At which number of layers does the band gap of SnSe2 (CdI2 type) reach 1.371 eV, within 0.010 eV? HSE06@PBE calculations in GPAW answer this. All calculations use structures previously relaxed with PBE+D3(BJ). Only the settings 1, 2, 3 and 5 layers can be computed.

The first run, at 3 layers, gives 1.227 eV. The value lies below the target. With one point the direction is unknown, so a second run follows at 1 layer, giving 1.372 eV. This is within the tolerance, so the search ends.